### Matching a set Young's modulus among crystals that contain gallium

Using PET-MAD-S 1.6 in UPET, candidates from 10 crystals that contain gallium are calculated in turn to find a Young's modulus of 123 GPa, within 4 GPa.

Each candidate and its formation energy, computed earlier:

```
candidate           formation energy (eV/atom)
Al3Ga2As3N2 (R3m)                      −0.4089
Ga4SbAsP2 (Pmm2)                       −0.3831
AlGaAsN (Pmm2)                         −0.4731
Ga4Sb2AsP (P3m1)                       −0.2892
AlGaInBSb4 (Cm)                         0.0554
AlGa2Au3Te6 (Cm)                       −0.2348
GaInBi2 (P3m1)                         −0.0305
GaCuTeS (Aem2)                         −0.4590
Sc2AlGaN4 (I4/mmm)                     −1.4478
AlGaInAs2P (Pm)                        −0.4807
```

Guide for the choice: in earlier results for crystals that contain gallium, formation energy and Young's modulus mostly move in opposite directions, a higher formation energy with a lower Young's modulus. A first calculation for Ga4Sb2AsP gives 89 GPa. That is below the target, so the next candidate should have a lower formation energy: Al3Ga2As3N2, whose formation energy is −0.4089 eV/atom. It gives 122 GPa. Close enough to 123 GPa, so this crystal is the one looked for.